## AlP (zinc blende): choosing the share of Al replaced by B to obtain a given maximum zone-centre vibration frequency

For AlP (zinc blende), the aim is a maximum zone-centre vibration frequency of 666.21 cm⁻¹, within 10.00 cm⁻¹, and the quantity to be varied is the share of Al replaced by B. The calculations were carried out at the r2SCAN level in the unnamed code. Calculations are, however, available only at 0, 25, 50, 75 and 100 %, so the answer must be drawn from these settings alone.

The first run, at 75 %, gives 706.38 cm⁻¹. The value exceeds the target. Since one run alone does not reveal the direction of change, a further calculation is performed at 25 %, yielding 572.01 cm⁻¹. Taking the last two results to lie on a straight line gives an estimate of about 60 %, and the run is made at the nearest available setting, 50 %. It gives 671.78 cm⁻¹. This falls within the tolerance, and the search concludes after three runs.

A complete record of the runs, in the order made, is given in the table below.

| share replaced (%) | max. vibration at Γ (cm⁻¹) |
|---|---|
| 75 | 706.38 |
| 25 | 572.01 |
| 50 | 671.78 |